# The Young's modulus of crystals of two elements: locating a chosen value

Among 12 crystals of two elements, the aim is to find one with a Young's modulus of 146 GPa, within 6 GPa, by calculating the Young's modulus with SevenNet-0 in SevenNet for one candidate after another. For each candidate, earlier calculations give the volume per atom shown in the table.

```
candidate    structure  volume per atom (Å³)
SnO2          I4_1/amd                  14.2
Co2Mo      cubic Laves                  12.2
InRh         CsCl type                  17.0
Co3Pd2            C2/m                  13.0
CoRh2         fluorite                  14.9
NbN          NiAs type                  11.0
Ni3Pd             Pmmm                  12.1
Co2Au           I4/mmm                  13.5
CoCu3             Cmmm                  11.6
NiTe         NiAs type                  18.5
Sr3Bi4            Fdd2                  37.0
TiCu3       Cu3Au type                  12.6
```

Earlier results for crystals of two elements show that those with a larger volume per atom mostly have a lower Young's modulus, which guides the choice among these candidates.

For TiCu3, the first candidate, the result is 56 GPa.

Next, because the value is too low, comes NbN, whose volume per atom of 11.0 Å³ is smaller. Its result is 363 GPa.

A straight line through the last two results puts the target at a volume per atom of about 12.1 Å³. Of those left, Ni3Pd comes nearest (12.1 Å³), and it gives 144 GPa.

Since this is within the tolerance of the target value, this crystal is the one that was looked for, found after three runs.